An elastic constant C11 of 398.12 GPa, within 2.00 GPa, is to be found among 10 crystals of space group I-42m. Calculations with r2SCAN in the unnamed code are carried out for one candidate at a time. Values of the mean nearest-neighbour distance are available from earlier calculations for all candidates and are summarised in the following table.

```json
[
  {"candidate": "Au2HgSiTe4", "mean nearest-neighbour distance (Å)": 2.64},
  {"candidate": "In4GeSb2Se", "mean nearest-neighbour distance (Å)": 2.70},
  {"candidate": "TiZnCu2S4", "mean nearest-neighbour distance (Å)": 2.30},
  {"candidate": "Cu3AsS4", "mean nearest-neighbour distance (Å)": 2.27},
  {"candidate": "GaCd2CuS4", "mean nearest-neighbour distance (Å)": 2.36},
  {"candidate": "Zr2GeSnO8", "mean nearest-neighbour distance (Å)": 1.95},
  {"candidate": "Al4GeSb2Se", "mean nearest-neighbour distance (Å)": 2.53},
  {"candidate": "Ga4GeSb2Se", "mean nearest-neighbour distance (Å)": 2.52},
  {"candidate": "TaCu3S4", "mean nearest-neighbour distance (Å)": 2.29},
  {"candidate": "AlNi2AgTe4", "mean nearest-neighbour distance (Å)": 2.53}
]
```

Earlier results for crystals of space group I-42m show that those with a larger mean nearest-neighbour distance mostly have a lower elastic constant C11. This is used to guide the choice of candidates.

For the first candidate, Ga4GeSb2Se, the calculation gives 87.18 GPa. To raise the result, a crystal with a smaller mean nearest-neighbour distance is required, and Cu3AsS4, with 2.27 Å, is selected. It gives 111.78 GPa. A crystal with a smaller mean nearest-neighbour distance is needed because the last value is too low. The choice falls on Zr2GeSnO8 (mean nearest-neighbour distance 1.95 Å), which gives 397.83 GPa. The target of 398.12 GPa is met within the tolerance, and the search among the crystals ends here.